**Finding a crystal with a chosen volume per atom among crystals that contain silicon**

This search looks among 10 crystals that contain silicon for one whose volume per atom is 19.4 Å³ within 0.2 Å³, calculating candidates one by one with PBE in the unnamed plane-wave code.

The table below gives the known mean atomic mass of each candidate.

<table>
<tr><th>candidate</th><th>mean atomic mass (u)</th></tr>
<tr><td>Al2Si (P4/mmm)</td><td>27.3</td></tr>
<tr><td>SiC2 (rutile)</td><td>17.4</td></tr>
<tr><td>Li3Si2N (Cmmm)</td><td>15.2</td></tr>
<tr><td>Ti2Ga3Cu3Si8 (P1)</td><td>45.0</td></tr>
<tr><td>Si3C4 (Pmm2)</td><td>18.9</td></tr>
<tr><td>WSi2C3 (P4mm)</td><td>46.0</td></tr>
<tr><td>HfCuSi3 (cubic perovskite)</td><td>65.3</td></tr>
<tr><td>Hf4Si (P-3m1)</td><td>148.4</td></tr>
<tr><td>Ti5Si2S (I4/mcm)</td><td>40.9</td></tr>
<tr><td>W2Si3 (Cmmm)</td><td>90.4</td></tr>
</table>

Since earlier results for crystals that contain silicon show a higher mean atomic mass mostly accompanying a larger volume per atom, the search among them relied on this tendency.

Starting with Ti5Si2S, the calculated volume per atom is 15.0 Å³.

The result is below the target, so W2Si3, with a higher mean atomic mass of 90.4 u, is calculated next and gives 19.4 Å³.

This is the crystal that was sought, and the search ends here.